We have 11 films that contain lanthanum and want one with a density of states near the Fermi level of 0.31 states/eV per atom, give or take 0.02 states/eV per atom. Each candidate gets its own PBE calculation in Quantum ESPRESSO.

Earlier calculations already give the mean nearest-neighbour distance of each candidate, listed below.

```json
[
  {"candidate": "LaIr2Si2(100)", "crystal structure": "I4/mmm", "film": "6.2 Å", "mean nearest-neighbour distance (Å)": 2.53},
  {"candidate": "BaLaBi(010)", "crystal structure": "Imm2", "film": "7.8 Å", "mean nearest-neighbour distance (Å)": 3.48},
  {"candidate": "LaSe(001)", "crystal structure": "rock salt", "film": "9.2 Å", "mean nearest-neighbour distance (Å)": 2.97},
  {"candidate": "La2BiO2(100)", "crystal structure": "I4/mmm", "film": "8.2 Å", "mean nearest-neighbour distance (Å)": 2.48},
  {"candidate": "LaZn2InAs(100)", "crystal structure": "P4/nmm", "film": "4.7 Å", "mean nearest-neighbour distance (Å)": 2.80},
  {"candidate": "LaNiSi(110)", "crystal structure": "I4_1md", "film": "5.9 Å", "mean nearest-neighbour distance (Å)": 2.49},
  {"candidate": "La2CuO4(100)", "crystal structure": "I4/mmm", "film": "4.0 Å", "mean nearest-neighbour distance (Å)": 2.12},
  {"candidate": "LaC2(110)", "crystal structure": "I4/mmm", "film": "14.0 Å", "mean nearest-neighbour distance (Å)": 1.75},
  {"candidate": "LaPd2As2(100)", "crystal structure": "I4/mmm", "film": "4.3 Å", "mean nearest-neighbour distance (Å)": 2.59},
  {"candidate": "La2AlPtSi2(100)", "crystal structure": "Imm2", "film": "6.4 Å", "mean nearest-neighbour distance (Å)": 2.70},
  {"candidate": "LaAl3Au(100)", "crystal structure": "I4mm", "film": "8.8 Å", "mean nearest-neighbour distance (Å)": 2.72}
]
```

In earlier results for films that contain lanthanum, candidates whose mean nearest-neighbour distance is larger mostly have a density of states near the Fermi level that is higher. This guides which one the search tries.

For LaPd2As2(100), the first candidate, the calculation returns 0.53 states/eV per atom. Too high. We turn to La2CuO4(100), whose mean nearest-neighbour distance is smaller at 2.12 Å, and obtain 0.23 states/eV per atom. Too low. We turn to La2BiO2(100), whose mean nearest-neighbour distance is larger at 2.48 Å, and obtain 0.31 states/eV per atom. This is the crystal the search is after, found after three runs.